## Searching over the pressure to reach a target lattice parameter c for ZrTiGe2O6 (P4/mmm)

Our goal was a lattice parameter c of 7.740 Å, within 0.004 Å, for ZrTiGe2O6 (P4/mmm). The question was which pressure gave this, and we found out by calculation with LDA in CP2K 2026.2. We restricted ourselves to 0, 2, 4, 6 and 8 GPa, because no calculations could be carried out at any other setting.

The first run, at 6 GPa, gave 7.752 Å.

We were too high at this stage. Since pressure usually shortens the lattice parameters, we moved to 8 GPa, on the side that should correct this. That run gave 7.730 Å.

The search finished with no match. Between the neighbouring settings 6 GPa and 8 GPa the result passed through the target of 7.740 Å, but neither run came within the tolerance. The closer of the two was 8 GPa, which gave 7.730 Å. A straight line through both results reached the target at about 7.1 GPa.